The task: find the biaxial strain in the (0001) plane at which YSc2InN4 (R3m) has a minimum direct gap of 1.57 eV, to within 0.01 eV. Each run is a PBE calculation in FLEUR MaX-R8.1. The choice is limited to -0.75, 0, +0.75 and +1.5 %, the only settings at which runs can be made.

A first run at +1.5 % gives 1.67 eV.

The first result, taken at an end of the range, was too high. That leaves settings on one side only, so we go on with 0 %, which yields 1.57 eV. The result is within the tolerance, so no more runs are needed. The search took two runs.